Among 12 crystals that contain lanthanum, one with a Young's modulus of 60.2 GPa (tolerance 7.0 GPa) is sought. The Young's modulus is calculated candidate by candidate using MACE-MPA-0 in MACE 0.3.16. The candidates and their formation energy, taken from earlier calculations, are shown below.

| candidate | structure | formation energy (eV/atom) |
|---|---|---|
| LaScB2Se6 | R-3 | −0.88 |
| LaZn2SbO6 | R-3 | −2.13 |
| CsLaNi4As4 | C2/m | −0.49 |
| La3BiCl4O4 | I4mm | −2.84 |
| La2TaN3O | Immm | −1.87 |
| La2Br3Cl3 | P-3 | −2.38 |
| LaLu2AlO6 | Pmn2_1 | −3.41 |
| Li2LaAl | Heusler | −0.18 |
| LaAl2C | P6_222 | −0.02 |
| La6LuSc | Pmm2 | 0.05 |
| LaRu2BiO6 | R3 | −1.67 |
| LaYAl2O6 | R-3 | −3.44 |

Earlier results for crystals that contain lanthanum show that those with a higher formation energy mostly have a lower Young's modulus, which guides the choice of candidate.

The first candidate is La2Br3Cl3, with a Young's modulus of 38.5 GPa.

Since this lies below the target, the next candidate is La3BiCl4O4, with a lower formation energy of −2.84 eV/atom. It gives 63.7 GPa.

The search is complete after two runs, as this is the crystal sought.